One candidate at a time, r2SCAN calculations in the unnamed code give the band gap of 12 crystals that contain gallium, until one reaches 0.7 eV within 0.1 eV. The table below collects the mean nearest-neighbour distance of all candidates, as obtained in earlier calculations.

| candidate | structure | mean nearest-neighbour distance (Å) |
|---|---|---|
| Al2Ga2CoAu | R-3m | 2.4107 |
| Al3GaSb3P | R3m | 2.5178 |
| AlGaCuAgTe4 | I-4 | 2.6150 |
| ScAl2GaN4 | P4/mmm | 2.0365 |
| Ga2SbAs | Pmc2_1 | 2.5078 |
| MnGaInTe4 | I-4 | 2.6836 |
| ThGa2 | I4_1/amd | 2.7040 |
| GdGa3O6 | R3 | 1.9682 |
| Al4GaSb5 | I-4 | 2.6671 |
| Sc3Ga2N5 | Immm | 2.1534 |
| AlGa2As2P | Pm | 2.4022 |
| Al4GaN5 | R-3m | 2.0311 |

Earlier results for crystals that contain gallium show that those with a larger mean nearest-neighbour distance mostly have a smaller band gap. The search uses this to choose the next candidate.

The first run, for ScAl2GaN4, yields a band gap of 1.2 eV. To lower the result, the search moves to a larger mean nearest-neighbour distance, choosing Sc3Ga2N5 (2.1534 Å). Its result is 1.4 eV. The result for Sc3Ga2N5 moved away from the target, against the rule of thumb, so mean nearest-neighbour distance is not all that counts. The search continues. Since the value is above the target, a crystal with a larger mean nearest-neighbour distance is chosen next. This is AlGa2As2P, at 2.4022 Å, and it gives 1.7 eV. For AlGa2As2P, the result moved the wrong way. The mean nearest-neighbour distance is therefore not the only factor, and the search continues. With the value too high, AlGaCuAgTe4 follows, with a larger mean nearest-neighbour distance of 2.6150 Å. It yields 0.4 eV. The last two results define a straight line that meets the target at a mean nearest-neighbour distance of about 2.5659 Å. The nearest remaining candidate, Al3GaSb3P at 2.5178 Å, yields 0.7 eV. That is within the tolerance, which ends the search with this crystal.